## Identifying one of the crystals that contain bismuth with a specified band gap

The task is to find which of 10 crystals that contain bismuth has a band gap of 2.3 eV, within 0.1 eV. The band gap is calculated for one candidate at a time with AM05 in SIESTA. Prior to these calculations, all structures had been relaxed using PBEsol. The following table gives the known mean atomic mass of each candidate.

<table>
<tr><th>candidate</th><th>structure</th><th>mean atomic mass (u)</th></tr>
<tr><td>AlBiSe3</td><td>R-3c</td><td>94.6</td></tr>
<tr><td>Cs3BiSbBr9</td><td>P3m1</td><td>103.5</td></tr>
<tr><td>LuV2BiO8</td><td>I-4</td><td>51.2</td></tr>
<tr><td>Ba2TaBiO6</td><td>Amm2</td><td>76.1</td></tr>
<tr><td>CuAgAuBi</td><td>P3m1</td><td>144.3</td></tr>
<tr><td>Ge2BiSbSe5</td><td>Cm</td><td>96.8</td></tr>
<tr><td>GaBiS3</td><td>P2_1/m</td><td>75.0</td></tr>
<tr><td>Cd2Ge2Bi3P</td><td>C2</td><td>128.5</td></tr>
<tr><td>BiSeCl</td><td>Pnma</td><td>107.8</td></tr>
<tr><td>LaAl2BiO6</td><td>P4_2/mcm</td><td>49.8</td></tr>
</table>

Previous results for crystals that contain bismuth point to an opposing tendency, namely that a higher mean atomic mass mostly accompanies a smaller band gap. This informs the choice. The search began with GaBiS3. Its band gap came out as 1.2 eV. Too low. Following the rule of thumb, LaAl2BiO6 was chosen next for its lower mean atomic mass of 49.8 u, and it gave 2.8 eV. Drawing a straight line through the previous two results pointed to a mean atomic mass of about 57.7 u. Among those left, LuV2BiO8 (51.2 u) was closest. Its result was 2.3 eV. This identifies the crystal in question, and no further candidates were examined.